Goal: among 10 crystals with the half-Heusler structure, find one with a maximum zone-centre phonon frequency without LO shift of 185 cm⁻¹ within 10 cm⁻¹. Each candidate is calculated in turn with PBE using ABINIT.

From earlier calculations, each candidate has a known mean nearest-neighbour distance:

| candidate | mean nearest-neighbour distance (Å) |
|---|---|
| AlInAu | 2.760 |
| TaFeSb | 2.578 |
| ScNiSb | 2.650 |
| LiMgN | 2.169 |
| HfNF | 2.239 |
| NaLiS | 2.697 |
| TiNF | 2.133 |
| LuNiSb | 2.717 |
| AlInHg | 2.906 |
| ZrNF | 2.255 |

The choice is guided by earlier results for crystals with the half-Heusler structure: where the mean nearest-neighbour distance is larger, the maximum zone-centre phonon frequency without LO shift is mostly lower. Starting with HfNF gives 524 cm⁻¹. Too high. Turning to a larger mean nearest-neighbour distance, the next candidate is AlInHg (2.906 Å), which gives 140 cm⁻¹. Drawing a straight line through the last two points suggests a mean nearest-neighbour distance of roughly 2.828 Å, so AlInAu (2.760 Å) is next. It gives 180 cm⁻¹. This is the crystal that was looked for. It meets 185 cm⁻¹, and the search needed three runs.